Which of 11 crystals of three elements has a Debye temperature of 343.4 K, within 10.0 K? The Debye temperature is calculated for one candidate at a time with PET-OMat-S in UPET. The mean nearest-neighbour distance of each candidate is known from earlier calculations and is listed below.

```
candidate,structure,mean nearest-neighbour distance (Å)
WMo7N8,C2/m,2.167
Cd4TeS3,P-43m,2.625
ZrWO4,Pc,2.107
Mn3Ru3Ge2,Amm2,2.601
TaVO4,Pmmm,1.992
In5Fe6Pb,Immm,2.677
Si14SnC,P-42m,2.249
ScZnNi,Cmcm,2.590
Al6GaSb7,I-4m2,2.696
FeNi2Pd,P4/mmm,2.586
ScAlSb2,P3m1,2.738
```

Earlier results for crystals of three elements show that those with a larger mean nearest-neighbour distance mostly have a lower Debye temperature. This relation guides the choice of the next candidate. The first candidate is TaVO4, with a Debye temperature of 493.0 K. The result is too high, so a crystal with a larger mean nearest-neighbour distance is taken next: Si14SnC, with a mean nearest-neighbour distance of 2.249 Å. It gives 553.7 K. Against expectation, Si14SnC gives a value further from the target. Mean nearest-neighbour distance evidently does not decide the outcome alone, and the search proceeds. Being too high, the last result points to a larger mean nearest-neighbour distance. Mn3Ru3Ge2, with 2.601 Å, is calculated next and gives 344.5 K. This crystal therefore meets the requirement, and the search concludes after three runs.